At which isotropic strain does the energy above the undeformed crystal of Cu3N (Pm-3m) come to 44 meV/atom, within 2 meV/atom? We answered this with LDA calculations in the unnamed code. Only +0.6, +1.2, +1.8, +2.4 and +3 % are available as settings for the runs.

A first calculation at +0.6 % yields 2 meV/atom. It is known that the energy rises as the crystal is deformed further. The result so far was too low, so the next setting was +1.8 %. This gave 16 meV/atom.

The target was not yet reached, so we went on to +2.4 %. It gives 29 meV/atom. We went further in the same direction, to +3 %. This gives 44 meV/atom. This meets the target within the tolerance. The search required four runs.